**On the biaxial strain in the (001) plane at which In2AsP (P-4m2) attains a set maximum zone-centre phonon frequency without LO shift**

Sought: the biaxial strain in the (001) plane at which the maximum zone-centre phonon frequency without LO shift of In2AsP (P-4m2) reaches 319 cm⁻¹, within 1 cm⁻¹. This is answered by calculations with GFN1-xTB in tblite. Runs are restricted to the settings -1.2, 0, +1.2 and +2.4 %.

At 0 %, the first result is 327 cm⁻¹.

This lies above the target. For a second point, the run at −1.2 % gives 331 cm⁻¹.

The last two runs, joined by a straight line, point to about +2.4 %. At +2.4 %, the nearest available, 319 cm⁻¹ is obtained.

The target of 319 cm⁻¹ is met within the tolerance. The search is complete after three runs.

The table below lists the runs described above, in the sequence in which they were performed.

| strain (%) | max. phonon at Γ, no LO shift (cm⁻¹) |
|---|---|
| 0 | 327 |
| −1.2 | 331 |
| 2.4 | 319 |